Crystals of space group Fm-3m: search by Debye temperature

The goal is a Debye temperature of 90.96 K, within 20.00 K, among 11 crystals of space group Fm-3m. We calculate candidates one by one with PBE in GPAW.

Earlier calculations give the volume per atom for every candidate, as the following table shows.

| candidate | volume per atom (Å³) |
|---|---|
| Cs2RbGaF6 | 20.433 |
| Cs2SnI6 | 48.517 |
| Rb2NaYF6 | 18.150 |
| Rb2KScH6 | 19.257 |
| Li6NiCl8 | 18.077 |
| Cs2KGaF6 | 19.261 |
| Cs2NaGaF6 | 17.368 |
| Mn3Al | 11.697 |
| Sr2HfGeO6 | 12.751 |
| SrTi2PbO6 | 12.383 |
| Cs2NiF6 | 20.823 |

For crystals of space group Fm-3m, earlier results link a larger volume per atom to a lower Debye temperature in most cases, and we pick candidates accordingly.

We begin with Cs2NaGaF6 and obtain a Debye temperature of 241.01 K. Too high, so we pick Cs2NiF6, with a larger volume per atom of 20.823 Å³, and get 161.02 K. This is too high, so we move to a crystal with a larger volume per atom: Cs2SnI6, with 48.517 Å³. It gives 81.10 K. This is the crystal we look for, and no further candidates are needed.